At which pressure does the density of HfPbO3 (cubic perovskite) reach 10.51 g/cm³, within 0.04 g/cm³? We answer this with PBEsol calculations in GPAW 26.7.0. Keep in mind that runs are possible only at 0, 4, 8 and 16 GPa.

The starting run at 8 GPa comes out at 10.69 g/cm³. The current value is too high, and since pressure raises the density, we choose 4 GPa for the next run. It yields 10.48 g/cm³.

With this, we are within the tolerance of the target, and no further runs are needed. If we interpolate between the runs, the value of exactly 10.51 g/cm³ falls at about 4.57 GPa.